## Screening of crystals of space group P-4m2 by minimum direct gap

We search 11 crystals of space group P-4m2 for a minimum direct gap of 2.7 eV, within 0.1 eV, calculating one candidate at a time with WC in Elk. Before these calculations, all structures had been relaxed with PBE.

For all candidates, the mean atomic mass is known in advance:

| candidate | mean atomic mass (u) |
|---|---|
| Zn2SeS | 60.4 |
| AlInAs2 | 72.9 |
| LuTaO4 | 70.0 |
| Zr3HfO8 | 48.3 |
| SiSnC2 | 42.7 |
| Al2AsP | 40.0 |
| Zr3HfS8 | 59.1 |
| LiInTe2 | 94.2 |
| YTaO4 | 55.6 |
| GaAlAs2 | 61.6 |
| GaAlSb2 | 85.1 |

Earlier results for crystals of space group P-4m2 show that those with a higher mean atomic mass mostly have a smaller minimum direct gap. This trend guides the choice of candidates.

We start with LiInTe2, which gives 0.7 eV.

Below the target, the search moves to a lower mean atomic mass and takes LuTaO4 (70.0 u). This gives 2.7 eV.

The crystal matches the target value 2.7 eV within the tolerance, which ends the search.